Calculations with PBE in VASP 6.6.1 are used to find the biaxial strain in the (001) plane at which Pb3SeS2 (I4/mmm) has a minimum direct gap of 0.48 eV, to within 0.01 eV. The choice is limited to 0, +0.8, +1.6 and +2.4 %, because runs were possible only at these settings.

The search begins at +1.6 %, and the result there is 0.52 eV. Too high so far, and with only one run the direction is not known. A second run at +0.8 % gives 0.48 eV. This result, 0.48 eV at +0.8 %, lies close enough to 0.48 eV, and the search stops here.